A search among crystals of space group P-3m1 for a target volume per atom

This section searches 10 crystals of space group P-3m1 for one whose volume per atom equals 38.8 Å³, allowing a deviation of 1.0 Å³. Each candidate is calculated separately in VASP with RPBE.

Each candidate is listed below together with its mean atomic mass, which is already known.

| candidate | mean atomic mass (u) |
|---|---|
| MnFe2N2 | 39 |
| Co | 59 |
| Mg3Sb2 | 63 |
| Nb2N | 67 |
| InAgI2 | 119 |
| SrMn2P2 | 52 |
| La2O3 | 65 |
| BaSn2 | 125 |
| Li2RuN2 | 29 |
| NiPdIrWMo | 127 |

For crystals of space group P-3m1, previous results suggest that the mean atomic mass and the volume per atom tend to rise together: those with a higher mean atomic mass mostly have a larger volume per atom. This serves as a guide in the present search. For SrMn2P2, the first crystal considered, the volume per atom comes out as 19.1 Å³. To raise the result, a candidate with a higher mean atomic mass is selected, namely InAgI2 (119 u). It yields 38.5 Å³. As this value is within the tolerance of the target, the search is concluded, and this crystal is the one sought.